Question: at which pressure does the density of MoSi2 (I4/mmm) reach 6.334 g/cm³, within 0.008 g/cm³? Calculations with r2SCAN in VASP 6.6.1 are used to answer it. Runs are available only at 0, 1.5, 3 and 6 GPa.

At 0 GPa, the starting point, the result is 6.294 g/cm³. The value so far is too low. Since pressure raises the density, the next run moves to 3 GPa, which gives 6.379 g/cm³.

The next setting comes from a straight line through the last two runs, which hits the target at roughly 1.4 GPa. Nearest available is 1.5 GPa, with 6.337 g/cm³. The result meets the target (6.334 g/cm³) within tolerance. Search complete.

Run log, in chronological order:

\begin{tabular}{lr}
\hline
pressure (GPa) & density (g/cm³) \\
\hline
0 & 6.294 \\
3 & 6.379 \\
1.5 & 6.337 \\
\hline
\end{tabular}